### The band gap of crystals that contain sulfur and the search for a target value

For 12 crystals that contain sulfur, a band gap of 1.48 eV is sought, within 0.09 eV. One candidate at a time is calculated, using B3LYP in PySCF. For the structures, an earlier relaxation with PBEsol was used. Known values of mean atomic mass are given for all candidates in the following table.

| candidate | structure | mean atomic mass (u) |
|---|---|---|
| ScCuS2 | P3m1 | 43 |
| LiSbS2 | P-3m1 | 48 |
| CdS | zinc blende | 72 |
| Ba3GeS4 | Pm-3m | 77 |
| Cd2SeS | P3m1 | 84 |
| Pb4SeS3 | Pm | 125 |
| Ba3SnS4 | Pm-3m | 82 |
| SrS | rock salt | 60 |
| ZnS | wurtzite | 49 |
| CdHgS2 | P-4m2 | 94 |
| Zn4SeS3 | Pm | 55 |
| GeSnTeS | R3m | 88 |

It has been found for crystals that contain sulfur that, where the mean atomic mass is higher, the band gap is mostly smaller. This guides the search.

1. The search begins with Pb4SeS3. It gives 1.37 eV.
2. Too low a value is found. Next comes CdHgS2, whose mean atomic mass is lower, at 94 u. The result is 1.43 eV.

With this crystal, the search is complete after two runs.